## Step by step: matching a target band gap among crystals that contain gallium

Which of these 14 crystals that contain gallium has a band gap of 1.616 eV, to within 0.200 eV? To find out, we calculate the band gap for one candidate at a time, using LAK in VASP. Before these calculations, the crystal structures had been relaxed with PBE. The following table gives the mean atomic mass of each candidate. These values are known before the search begins.

```json
[
  {"candidate": "GaInSe3", "structure": "R3c", "mean atomic mass (u)": 84.3},
  {"candidate": "Al6GaAs6P", "structure": "Imm2", "mean atomic mass (u)": 50.9},
  {"candidate": "Al3Ga2AsP4", "structure": "R3m", "mean atomic mass (u)": 41.9},
  {"candidate": "GaInSb2", "structure": "Cm", "mean atomic mass (u)": 107.0},
  {"candidate": "GaIn3P4", "structure": "P-43m", "mean atomic mass (u)": 67.3},
  {"candidate": "AlGa4InN6", "structure": "Cm", "mean atomic mass (u)": 42.1},
  {"candidate": "ScGa2In3N6", "structure": "P3m1", "mean atomic mass (u)": 51.1},
  {"candidate": "GaMo3", "structure": "Pm-3n", "mean atomic mass (u)": 89.4},
  {"candidate": "YGaO3", "structure": "R-3c", "mean atomic mass (u)": 41.3},
  {"candidate": "Al2GaN3", "structure": "Cm", "mean atomic mass (u)": 27.6},
  {"candidate": "Ga2SbAs", "structure": "P3m1", "mean atomic mass (u)": 84.0},
  {"candidate": "AlGaIn2P4", "structure": "Fmm2", "mean atomic mass (u)": 56.3},
  {"candidate": "Ga2In3As3N2", "structure": "Cm", "mean atomic mass (u)": 73.7},
  {"candidate": "Al2Ga3InN6", "structure": "Cm", "mean atomic mass (u)": 38.5}
]
```

Earlier results for crystals that contain gallium show that those with a higher mean atomic mass mostly have a smaller band gap. We can use this to guide our choice among the candidates. We begin the search with GaMo3. The result is 0.000 eV. Since the value is too low, a crystal with a lower mean atomic mass is chosen next. This is GaIn3P4, with 67.3 u, and it gives 1.556 eV. We can stop here: this crystal meets the target of 1.616 eV.